The question for Na3CuO2 (Ibam) is which biaxial strain in the (001) plane puts its minimum direct gap at 1.330 eV, allowing 0.010 eV either way. We find out with PBE calculations in CP2K. Before these calculations, the structures were relaxed with a different method, PBEsol. The settings available for the runs were -2.4, -1.6, -0.8 and 0 %, and no others.

Our first run is at -2.4 %, and it comes out at 1.524 eV. With the first run at an extreme setting and its value too high, every remaining setting lies on one side of it. Of these, we take -0.8 % next, and it gives 1.335 eV. Since the result now agrees with the target within the tolerance, no further runs are needed.